Finding the thickness of a film with (11-20) faces at which GaAlAs2 (P3m1) reaches a target band gap

We look for the thickness of a film with (11-20) faces that brings the band gap of GaAlAs2 (P3m1) to 1.89 eV (tolerance 0.04 eV), using PBEsol in the unnamed code. Runs are possible only at 4, 8, 12 and 16 Å.

The first run, at 8 Å, gives 1.40 eV. The value is too low. To learn which way it moves, we run at 16 Å as well and obtain 1.06 eV.

The result moves further from the target, so we switch to the other side and run at 4 Å. It yields 1.87 eV. This lies within the tolerance, so the search ends after three runs.

Here are the runs, listed in the order in which they were carried out.

```
thickness (Å)  band gap (eV)
8                       1.40
16                      1.06
4                       1.87
```